How the biaxial strain in the (11-20) plane sets the mean nearest-neighbour distance of GaP (wurtzite)

Our target is a mean nearest-neighbour distance of 2.3704 Å for GaP (wurtzite), within 0.0020 Å, and the setting to vary is the biaxial strain in the (11-20) plane. Each run is a PBEsol calculation in VASP. The choice is limited, as the calculations can be carried out only at 0, +1.5, +3 and +4.5 %.

The opening run is made at 0 % and returns 2.3506 Å. At this point the value is too low. It is well established that stretching a crystal usually moves its atoms apart, so +3 % is the sensible next step. It gives 2.3716 Å. That lies within the tolerance, and no further runs are needed.